It is to be determined which of 13 crystals that contain aluminium reaches a formation energy of −0.8801 eV/atom, with a tolerance of 0.0300 eV/atom. The calculations are run one candidate at a time in VASP, with PBE. From earlier calculations, the following values of volume per atom are available for the candidates:

```
candidate     structure  volume per atom (Å³)
Nb3Al8             C2/m                  16.2
Ti3Al2NiC         Fd-3m                  13.4
Al6Sb4AsP          C222                  27.3
AlPt5P           P4/mmm                  15.3
GaAlN2           Pmc2_1                  11.2
Al2BiP              R3m                  26.4
Al6NiRh2Ru3        Immm                  13.3
Al5Co3Ru2         P-6m2                  13.7
Al3CoPtRu          P4mm                  13.3
YZr2Al3Ni3         Ima2                  16.8
Al2CoNi          P4/mmm                  11.9
Sc6Zn8Al8Ni7      Fm-3m                  15.2
La2AlNi7Ge2        P2/m                  15.3
```

Earlier results for crystals that contain aluminium show that those with a larger volume per atom mostly have a higher formation energy. This was used to guide the choice of candidates.

The search is started with Al5Co3Ru2. Its formation energy is found to be 0.0450 eV/atom. Since the value is too high, a smaller volume per atom is looked for. GaAlN2 (11.2 Å³) is chosen and gives −0.9357 eV/atom. Following a straight line through the last two results, a volume per atom of about 11.3 Å³ should fit. Al2CoNi, with 11.9 Å³, is the nearest remaining and gives −0.6265 eV/atom. Search outcome: no match. According to the guiding rule and the values computed so far, the wanted crystal should have a volume per atom in the range 11.2 Å³ to 11.9 Å³. No candidate left untested falls within this range. The closest value, −0.9357 eV/atom, was given by GaAlN2.